We sought, among 11 crystals of four elements, a crystal with a band gap of 1.284 eV to within 0.100 eV. Candidates were calculated one after another with HSE06@PBE using GPAW 26.7.0. Prior to these calculations, the geometries were relaxed with PBEsol.

The candidates and their previously known mean atomic mass are as follows.

| candidate | mean atomic mass (u) |
|---|---|
| MgCdTeS (P3m1) | 74 |
| Zn2Al3InO8 (R-3m) | 32 |
| Nb2Sn2Pb4O13 (Imm2) | 70 |
| SrHfCO (P3m1) | 74 |
| KCSN (Pbcm) | 24 |
| LuAl2InO6 (R3) | 44 |
| MgZn5Te3S3 (P3m1) | 69 |
| NaLaMg4As4 (P2/m) | 56 |
| K2Al2Sb2O7 (P-3m1) | 38 |
| Sr2MgSO6 (Fm-3m) | 33 |
| Al2GaIn3P6 (P3m1) | 54 |

Among crystals of four elements, a higher mean atomic mass has mostly been found together with a smaller band gap in earlier results, and the selection of candidates was guided accordingly. The search started with NaLaMg4As4, whose band gap comes out as 1.447 eV. To lower the result, we selected a crystal with a higher mean atomic mass: MgZn5Te3S3, at 69 u. Its calculation yields 1.302 eV. This crystal thus satisfies the target of 1.284 eV within the tolerance and is the one sought.